Determination of the strain along [0001] under uniaxial stress at which MoP (WC type) attains a given volume per atom

The volume per atom of MoP (WC type) is to be brought to 14.451 Å³, with a tolerance of 0.009 Å³, by varying the strain along [0001] under uniaxial stress. All values are obtained from r2SCAN calculations in GPAW. Only a limited set of settings is available for the calculations, namely -0.8, 0, +0.8 and +1.6 %.

At 0 %, the calculation yields 14.472 Å³.

The next setting is fixed by the observation that stretching a crystal usually gives it more volume. As the present value is too high, the run is made at -0.8 %. It gives 14.428 Å³.

The target of 14.451 Å³ cannot be met with the available settings. It falls between the results for the adjacent settings -0.8 % and 0 %, neither of which is close enough. The setting 0 % is the nearest, with 14.472 Å³. By straight-line interpolation, the target would be reached at about -0.38 %.